### Matching the maximum zone-centre phonon frequency without LO shift to a target across crystals that contain lutetium

Among 11 crystals that contain lutetium, which reaches a maximum zone-centre phonon frequency without LO shift of 769.2 cm⁻¹ to within 7.0 cm⁻¹? Unnamed-code calculations with r2SCAN+D3(BJ), one candidate at a time, will tell.

Previous calculations provide the volume per atom for each candidate, shown in the table.

| candidate | structure | volume per atom (Å³) |
|---|---|---|
| LuYAl2O6 | Imm2 | 9.92 |
| Lu2O3 | Ia-3 | 13.79 |
| LuYIn2O6 | Imm2 | 13.10 |
| LuInCu2O4 | P-3m1 | 13.94 |
| LuNbO4 | I4_1/a | 11.76 |
| Lu2Zr2O7 | Fd-3m | 12.67 |
| LuBiS2O | P4/nmm | 20.71 |
| Ba2LuSbO6 | Fm-3m | 14.50 |
| LuSbO4 | I4_1/a | 11.97 |
| Ca2LuTaO6 | P4/mmm | 13.64 |
| LaLuO3 | P-6m2 | 19.85 |

In earlier results for crystals that contain lutetium, volumes per atom and maximum zone-centre phonon frequencies without LO shift mostly move in opposite directions: a larger volume per atom, a lower maximum zone-centre phonon frequency without LO shift. The selection follows this trend.

We start with Ca2LuTaO6 and obtain 868.0 cm⁻¹. Too high, so next comes a crystal with a larger volume per atom: Ba2LuSbO6, at 14.50 Å³. It gives 767.9 cm⁻¹. This crystal matches the target value 769.2 cm⁻¹, so the search stops after two runs.